# Finding the biaxial strain in the (0001) plane at which Ni4Si3Ge (R3) reaches a target in-plane stress

This search varies the biaxial strain in the (0001) plane for Ni4Si3Ge (R3) until its in-plane stress comes within 0.700 GPa of -8.451 GPa. Each run uses PBEsol in VASP. Runs are possible only at -3, -1.5, +1.5 and +3 %.

Starting at +1.5 %, the calculation returns 3.642 GPa.

The value so far is too high. Since more stretching needs more tensile stress, the next run uses -3 %. It gives -8.580 GPa.

This lies within the tolerance, so the search ends after two runs.

To reach -8.451 GPa exactly, interpolation suggests a setting of about -2.95 %.